This part looks for the pressure that gives TaPb2BiO6 (P4/mmm) a lattice parameter c of 8.515 Å, within 0.008 Å. All runs use PBEsol in CP2K. The settings we can compute are limited to 0, 2, 4, 6 and 8 GPa.

At 2 GPa, the first run gives 8.463 Å. So far the result is too low. We know that pressure usually shortens the lattice parameters, and that points the search toward 0 GPa. The run with 0 GPa gave 8.510 Å. This is close enough to the target of 8.515 Å, and the search ends after two runs.